A crystal with an ionisation energy of 5.43 eV, within 0.06 eV, is sought among 11 films with (11-20) faces. One candidate at a time is calculated with rVV10 in VASP. All crystal structures had previously been relaxed using PBEsol.

The band gap of each candidate is known from earlier calculations. The values are listed below.

```
candidate	crystal structure	film	band gap (eV)
Ti2SiO3(11-20)	–	8 Å, Si at the surface	0.39
In2CS(11-20)	P3m1	7.6 Å	0.44
Zn3Hg2S5(11-20)	R3m	7.8 Å	1.44
ZnPbPN(11-20)	P3m1	3.8 Å	0.49
Li2SnN2(11-20)	P-3m1	9.8 Å	0.77
MgS2(11-20)	R-3m	3.9 Å	1.69
GaAuTeSe(11-20)	R3m	8.6 Å	0.81
In4BiSbP2(11-20)	–	9 Å, Bi at the surface	0.77
CuCl(11-20)	wurtzite	7.5 Å	1.35
LiTaO3(11-20)	R3c	7.7 Å	3.10
In2SbP(11-20)	–	9 Å, Sb at the surface	0.83
```

Earlier results for films with (11-20) faces show that those with a larger band gap mostly have a higher ionisation energy. This guides the choice among the candidates. The first calculation, for Li2SnN2(11-20), gives 4.56 eV. Since the value is too low, MgS2(11-20) is taken next for its larger band gap of 1.69 eV. The result is 5.70 eV. From a straight line through the last two results, the target lies at a band gap of about 1.47 eV. The next candidate is Zn3Hg2S5(11-20), with 1.44 eV. Its result is 5.95 eV. The result for Zn3Hg2S5(11-20) moved away from the target, against the rule of thumb. The band gap is therefore not all that counts. Since the value is too high, In2SbP(11-20) is taken next for its smaller band gap of 0.83 eV. The result is 4.92 eV. A straight line through the last two results puts the target at a band gap of about 1.13 eV. Of the remaining candidates, CuCl(11-20) comes nearest, with 1.35 eV. It gives 5.43 eV. At 5.43 eV, CuCl(11-20) meets the target of 5.43 eV, after five runs.